Runs with PBEsol in VASP are used to find the biaxial strain in the (001) plane that brings the in-plane stress of Si2GeO6 (C2) to 0.887 GPa, within 0.200 GPa. The choice is limited to -2.4, -1.2, +1.2 and +2.4 %, since runs are possible only there.

A first run at −2.4 % yields −1.960 GPa.

So far the result is too low, and more stretching needs more tensile stress. The search therefore continues with −1.2 %, giving −0.927 GPa.

A linear estimate from the last two runs puts the target near +0.9 %. The closest available setting is +1.2 %, which gives 0.860 GPa.

That is close enough to 0.887 GPa. The search needed three runs in all.